Tuning the volume per atom of NaBrF (I4/mmm) by pressure

Search for the pressure that brings the volume per atom of NaBrF (I4/mmm) to 17.47 Å³, within 0.10 Å³. The values are calculated with LDA in VASP. Only the following settings are available: 0, 1.5, 3 and 4.5 GPa.

First run: 3 GPa, giving 16.58 Å³. Because pressure lowers the volume per atom and the current value is too low, the next setting to try is 1.5 GPa. This yields 17.11 Å³. From the last two runs, a straight line puts the target at about 0.5 GPa. At 0 GPa the value is 17.76 Å³. The search ends without a match. The target 17.47 Å³ falls between the results for 0 GPa and 1.5 GPa, two neighbouring settings. Neither lies within the tolerance. 0 GPa comes closest, at 17.76 Å³. Linear interpolation puts the target near 0.7 GPa.